## On the dependence of the lattice parameter a of BiSe (rock salt) on share of Bi replaced by Y

Calculations with MACE-MPA-0, run in MACE, are used to locate the share of Bi replaced by Y at which the lattice parameter a of BiSe (rock salt) comes to 6.07 Å, with a tolerance of 0.02 Å. Calculations are available at 0, 25, 50, 75 and 100 % and at no other settings.

Starting at 0 % gives a value of 6.14 Å. Too high a value from the first run, made at the end of the available range, leaves only one direction open. The next run therefore uses 50 % and gives 6.00 Å. According to a straight line through the two most recent results, the target lies at about 25 %. Since the nearest setting available is 25 %, the next run is made there and gives 6.08 Å. With this result inside the tolerance, the search stops here, having taken three runs.